Which of 14 crystals that contain tin has a maximum zone-centre phonon frequency without LO shift of 237.2 cm⁻¹, within 30.0 cm⁻¹? To answer this, PET-MAD-S 1.6 calculations are run in UPET 0.3.1 on one candidate after another. For each candidate, the bulk modulus is already known from earlier calculations. These values are listed below.

```
candidate,structure,bulk modulus (GPa)
Si5SnC6,P3m1,195.68
HgSnPN,P3m1,70.81
MgCu2SnTe4,I-4,45.40
Zr2SnN4,Imma,210.21
In3Au7Sn2Bi3,P3m1,64.19
HgSnBi2,R3m,37.26
MgSn2As2,R-3m,43.66
Cd2SnPb2S5,R3m,63.44
CdAuSn2,P-3m1,56.15
GeSnPb4,P3m1,37.58
Si3SnC4,Pmm2,191.93
Ge2SnTe2Se,P3m1,28.06
La2In3Sn2Pb,Pmmm,43.19
AgAuSn2,P-3m1,64.44
```

Among crystals that contain tin, earlier results show that those with a higher bulk modulus mostly also have a higher maximum zone-centre phonon frequency without LO shift. This trend guided the choice of candidates. For HgSnBi2, the first candidate, the maximum zone-centre phonon frequency without LO shift is 160.1 cm⁻¹. As this is below the target, the next candidate is CdAuSn2, whose bulk modulus of 56.15 GPa is higher. Its calculation yields 141.3 cm⁻¹. With CdAuSn2, the result moved in the direction opposite to the one suggested by the bulk modulus. The rule of thumb is thus only approximate, and the search proceeds. With the result too low, HgSnPN is chosen next for its higher bulk modulus of 70.81 GPa. It gives 591.8 cm⁻¹. The last two results define a straight line that reaches the target at a bulk modulus of about 59.27 GPa. Of the candidates not yet calculated, Cd2SnPb2S5 (63.44 GPa) is closest, and its result is 258.3 cm⁻¹. This value meets the target within the tolerance, so this crystal is the one being looked for.